GaB5P3N3 (P3m1): mean nearest-neighbour distance controlled by pressure

Which pressure gives GaB5P3N3 (P3m1) a mean nearest-neighbour distance of 1.7240 Å, to within 0.0004 Å? LDA runs in CP2K 2026.2 settle this. Runs are possible only at the following settings: 0, 1.5, 3 and 4.5 GPa.

First run: 0 GPa, giving 1.7301 Å.
So far the value is too high, and pressure usually brings the atoms closer together. Hence the next run uses 1.5 GPa. Result: 1.7271 Å.
A linear estimate from the last two runs gives about 3.1 GPa. The next run uses the nearest setting, 3 GPa, and gives 1.7241 Å.
The target 1.7240 Å is met within the tolerance, and the search ends.